### Searching crystals that contain boron for a wanted Debye temperature

We have 12 crystals that contain boron. We want one whose Debye temperature is 672.6 K, give or take 30.0 K. The Debye temperature comes from PET-OMAD-S+D3(BJ) calculations in UPET 0.3.1, one crystal after another.

Here is the volume per atom for each candidate, taken from earlier calculations.

| candidate | volume per atom (Å³) |
|---|---|
| Al3GaB2N6 (Cm) | 8.8 |
| BP (zinc blende) | 11.3 |
| In2BN3 (Cmc2_1) | 11.1 |
| B4As3N (P-43m) | 11.2 |
| Zn6AlGa2BN8 (P1) | 12.9 |
| AlB5P3N3 (Cm) | 11.7 |
| GaAg2BTeSe3 (P1) | 21.5 |
| GaInBN3 (Cm) | 10.2 |
| AlBAsN (R3m) | 12.1 |
| Al2In4B2Sb3As5 (C2) | 23.9 |
| BN (zinc blende) | 5.8 |
| Al4B3As6N (R3m) | 16.5 |

In crystals that contain boron, volume per atom and Debye temperature mostly move in opposite directions: a larger volume per atom goes with a lower Debye temperature. Earlier results show this, and we use it here. For B4As3N, the first candidate, the Debye temperature is 743.6 K. Above the target. Next candidate: AlBAsN, with a larger volume per atom of 12.1 Å³. Result: 654.9 K. So this is the crystal we were looking for.